The target is a minimum direct gap of 2.769 eV, within 0.200 eV. The candidates are 12 crystals of three elements. One candidate at a time is calculated with PBE0 in VASP. The crystal structures had been relaxed beforehand with r2SCAN+D3(BJ). The candidates and their known mean atomic masses are listed below.

| candidate | mean atomic mass (u) |
|---|---|
| ScB5N6 (P-62m) | 15.25 |
| ScHO2 (Pnma) | 19.49 |
| ScHO2 (P2_1/m) | 19.49 |
| ScHO2 (P6_3/mmc) | 19.49 |
| ScHO2 (Cmc2_1) | 19.49 |
| MgTiSe3 (P4mm) | 61.82 |
| ScInSe3 (P3m1) | 79.34 |
| ScInTe3 (P3m1) | 108.52 |
| AlB3N4 (Imm2) | 14.43 |
| GaB5N6 (P-62m) | 17.32 |
| ScHO2 (R-3m) | 19.49 |
| MgTiS3 (P4mm) | 33.67 |

This search draws on earlier results for crystals of three elements. In those, the minimum direct gap was mostly smaller when the mean atomic mass was higher. The next candidate is chosen accordingly.

1. The calculation for AlB3N4 comes first. Its minimum direct gap is 5.006 eV.
2. The value is too high. The search moves to a higher mean atomic mass. For MgTiSe3, with 61.82 u, the result is 2.768 eV.

With 2.768 eV, MgTiSe3 lies within the tolerance. The search is complete after two runs.